For 10 crystals of space group C2/m, the band gap is computed candidate by candidate with HSE06 in VASP 6.6.1 until one reaches 4.635 eV within 0.200 eV. The calculations used structures relaxed at the PBEsol level.

For guidance, the already known mean atomic mass of the candidates is tabulated below.

| candidate | mean atomic mass (u) |
|---|---|
| Na3ScIn2S6 | 44.7 |
| Pb2OF5 | 65.7 |
| Sn2OF5 | 43.6 |
| Ca6Ge2SO | 43.4 |
| Ge2OF5 | 32.0 |
| Si6GeSnO16 | 25.7 |
| YIn2Cu3O6 | 50.4 |
| Sb2Te2Se | 115.5 |
| Te | 127.6 |
| TiZnO3 | 32.2 |

The selection is guided by earlier results for crystals of space group C2/m: in these, the band gap mostly falls as the mean atomic mass rises.

The first calculation, for Pb2OF5, yields 1.830 eV.

The value falls short of the target. Si6GeSnO16, whose mean atomic mass is lower at 25.7 u, is calculated next. It gives 5.472 eV.

The last two points, taken as linear, give a mean atomic mass of about 34.9 u for the target. The nearest remaining candidate, TiZnO3 with 32.2 u, gives 4.729 eV.

The crystal therefore matches the target of 4.635 eV within tolerance, after three runs.